## Target change in volume per atom for HC5SIO (P2_1/c), varying the pressure

Target: a change in volume per atom of −14.2 % for HC5SIO (P2_1/c), within 0.6 %, to be reached by adjusting the pressure. Runs use HSE06+D3(BJ) in the unnamed code. Runs are possible only at 1.5, 3, 4.5 and 6 GPa.

First run at 4.5 GPa gives −17.9 %. Too low. With one point the direction is unknown, so the next run is at 1.5 GPa, giving −9.2 %. Following a straight line through the last two runs, about 3.2 GPa should hit the target. At 3 GPa, the nearest setting available, the result is −14.3 %. Close enough to −14.2 %, and the search stops here.